We are looking for a crystal among 16 crystals that contain cobalt with a band gap of 3.00 eV, give or take 0.20 eV. Each candidate is calculated in turn with mBJ in VASP. The structures used here come from an earlier relaxation with r2SCAN.

The mean atomic mass is already known for every candidate, as listed below.

| candidate | structure | mean atomic mass (u) |
|---|---|---|
| Co4Si3Ge | R3 | 49.1 |
| Ti2CoIrSb2 | P-4m2 | 98.4 |
| CoSi | P2_13 | 43.5 |
| Hf4CoIr3Sb4 | P-43m | 153.0 |
| Cr4CdCoO8 | F-43m | 36.2 |
| CaCr4CoO8 | F-43m | 31.1 |
| TiCoSb | half-Heusler | 76.2 |
| Mn2AlCo | F-43m | 48.9 |
| CdCoC2O6 | R-3 | 29.1 |
| CoCO3 | R-3c | 23.8 |
| Ti4CoIr3Sb4 | P-43m | 109.5 |
| ZnCr4CoO8 | F-43m | 32.9 |
| TiCoBi | half-Heusler | 105.3 |
| MgCr4CoO8 | F-43m | 29.9 |
| ZrCoBi | half-Heusler | 119.7 |
| Sr4CoCuN4 | C2/m | 52.9 |

In earlier results for crystals that contain cobalt, the crystals with a smaller band gap were mostly the ones with a higher mean atomic mass, so we use the mean atomic mass to guide the search. First up is ZnCr4CoO8, with a band gap of 2.69 eV. To bring the value up, we choose a crystal with a lower mean atomic mass, namely CdCoC2O6 (29.1 u). The result is 4.85 eV. That is too high. The next candidate, CaCr4CoO8, has a higher mean atomic mass (31.1 u) and gives 2.87 eV. So this crystal matches within the tolerance, and the search stops here.